Adjustment of biaxial strain in the (110) plane to obtain a prescribed band gap for Ba2TiSnO6 (P4/mmm)

The target is a band gap of 1.610 eV for Ba2TiSnO6 (P4/mmm), with an accepted deviation of 0.020 eV. The required biaxial strain in the (110) plane is found from a series of PBE+U calculations in SIESTA 5.4.2. These calculations were performed on structures that had already been relaxed at the PBE level. Runs are possible at the following settings only: -3, -2, -1 and 0 %.

The initial setting is 0 %, for which the calculation gives 1.458 eV. Because the first run was placed at the end of the available range and its value was too low, the search is restricted to the settings on one side. The next run uses −2 %, and 1.752 eV is obtained. The last two runs are joined by a straight line, which meets the target at roughly −1.0 %. A run at −1 %, the nearest available setting, yields 1.618 eV. This is within the tolerance around the target of 1.610 eV, and the search is ended after three runs.